Finding a crystal with a set density of states near the Fermi level among crystals that contain zirconium

I searched 12 crystals that contain zirconium for one with a density of states near the Fermi level of 0.270 states/eV per atom, allowing 0.020 states/eV per atom either way. The density of states near the Fermi level of each candidate came from a separate PBEsol calculation in CP2K. Before these calculations, the structures were relaxed with PBE, which is a different method from the one used for the values here. The table below gives the mean atomic mass of each candidate, which was known in advance.

\begin{tabular}{lrr}
\hline
candidate & structure & mean atomic mass (u) \\
\hline
Zr2NbN3 & Immm & 52.9 \\
SrZrGa4Pd4 & P4mm & 88.3 \\
Sr2ZrRuO6 & I4/m & 46.4 \\
ZrCr3B2 & P6/mmm & 44.8 \\
ZrTaN2 & P-6m2 & 75.0 \\
CaZrIn3Sn3 & P4mm & 104.0 \\
ZrHf2V & Imm2 & 124.8 \\
Zr2NbMoC4 & C2/m & 52.4 \\
Zr2TiC3 & Immm & 44.4 \\
ZrWN2 & P4/mmm & 75.8 \\
ZrHfTi2N4 & R-3m & 52.7 \\
ZrTiN2 & Pmmn & 41.8 \\
\hline
\end{tabular}

The choice is guided by earlier results for crystals that contain zirconium: in those, a higher mean atomic mass mostly came with a higher density of states near the Fermi level.

The first candidate is ZrWN2, and its density of states near the Fermi level comes out at 0.545 states/eV per atom.

This is more than the target, which points toward a lower mean atomic mass. Zr2NbMoC4, with 52.4 u, gives 0.361 states/eV per atom.

The result is above the target. I therefore moved to a crystal with a lower mean atomic mass, namely Zr2TiC3 (44.4 u), which gives 0.156 states/eV per atom.

A straight line through the last two results puts the target at a mean atomic mass of about 48.8 u. Of the crystals left, Sr2ZrRuO6 comes nearest (46.4 u), and it gives 0.263 states/eV per atom.

This crystal is the answer, since its result is within the tolerance of the target.